The question was at which pressure the band gap of LiCuCl2 (R-3m) comes to 2.481 eV, within 0.040 eV. We answered it with PBE calculations in the unnamed code. The calculations are limited to 0, 3, 6, 9 and 12 GPa.

The starting point was 0 GPa, which gave 1.769 eV. Starting at the limit of the range, the first run gave too low a value. The remaining settings all lie on one side of it. Of these, 3 GPa comes next. Its run gives 2.026 eV. A linear estimate from the last two runs places the target near 8.3 GPa. We used the nearest available setting, 9 GPa, and obtained 2.462 eV. This lies within the tolerance of the target value. No further runs are needed.